**Picking a crystal from crystals that contain lead by its maximum zone-centre phonon frequency without LO shift**

We search 12 crystals that contain lead for a maximum zone-centre phonon frequency without LO shift of 815.1 cm⁻¹, within 20.0 cm⁻¹, running GFN1-xTB in tblite for one candidate at a time. The candidates and their volume per atom, as found in earlier calculations, are these:

\begin{tabular}{lr}
\hline
candidate & volume per atom (Å³) \\
\hline
Ge6SnPb (Pm) & 27.2 \\
Si3PbC4 (Amm2) & 12.5 \\
CdPb5Se6 (C2/m) & 26.1 \\
Si3Sn4Pb (Pmm2) & 29.6 \\
Si2PbN4 (I-42d) & 12.5 \\
Si3Ge3PbC (Pmm2) & 21.4 \\
Si5Sn2Pb (Pm) & 26.5 \\
Si5Ge2Pb (R3m) & 24.7 \\
Si7PbC8 (F-43m) & 11.9 \\
Ge9Pb (Imm2) & 25.7 \\
Si4PbC5 (I-4) & 12.1 \\
Ge4Sn5Pb (R3m) & 30.6 \\
\hline
\end{tabular}

We choose candidates with one rule in mind: in earlier results for crystals that contain lead, those with a larger volume per atom mostly had a lower maximum zone-centre phonon frequency without LO shift.

For Si3Sn4Pb, the first crystal calculated, the maximum zone-centre phonon frequency without LO shift is 401.2 cm⁻¹.

The result is below the target, which points to a crystal with a smaller volume per atom. For Si3Ge3PbC, with a volume per atom of 21.4 Å³, the value obtained is 731.4 cm⁻¹.

Because the result is too low, Si3PbC4 is calculated next. Its volume per atom of 12.5 Å³ is smaller, and it yields 811.5 cm⁻¹.

The result is close enough to 815.1 cm⁻¹, so we have found the crystal we were after.